The biaxial strain in the (0001) plane at which the in-plane stress of HfS2 (CdI2 type) reaches 0.7 GPa, within 0.2 GPa, is sought here by calculations with PBE+D3(BJ) in GPAW. The settings considered here are restricted to -1, -0.5, +0.5 and +1 %.

At -0.5 %, a value of -0.9 GPa is obtained.
It is known that more stretching needs more tensile stress. With the current value too low, the calculation was therefore repeated at +0.5 %, which yielded 0.8 GPa.
With this value, the target of 0.7 GPa is met within the tolerance, so the search was ended after two runs.
An exact value of 0.7 GPa would correspond, by interpolation between the runs, to roughly +0.441 %.